**Setting the elastic constant C11 of Ga2CdS4 (I-4) by adjustment of the pressure**

We seek the pressure at which Ga2CdS4 (I-4) attains an elastic constant C11 of 60.6 GPa, within 1.0 GPa, using PBEsol calculations in VASP 6.6.1. Calculations are, however, available only at 0, 1.5, 3 and 6 GPa, so the answer must be drawn from these settings alone.

The first run, at 6 GPa, gives 89.0 GPa. At the extreme setting tried first, the value came out too high. This leaves only the settings on one side of it, and of these 3 GPa is the next to be tried, yielding 74.2 GPa. On a linear estimate, the target should be met at approximately 0.2 GPa. The closest setting on offer is 0 GPa, and there the result is 60.1 GPa. This agrees with the target of 60.6 GPa to within the tolerance, and the search ends after three runs.